Target: mean nearest-neighbour distance of BaCaCl2F2 (R-3m) equal to 2.726 Å within 0.004 Å, varying pressure. Method PBE, code VASP 6.6.1. The setting can only take the values 0, 1, 2 and 4 GPa.

A first run at 0 GPa yields 2.753 Å. The value so far is too high. Since pressure usually brings the atoms closer together, the next setting to try is 1 GPa, which gives 2.739 Å.

Fitting a line through the last two results puts the target near 1.9 GPa. I ran the nearest setting, 2 GPa: 2.725 Å. This meets the target within the tolerance. Total: three runs.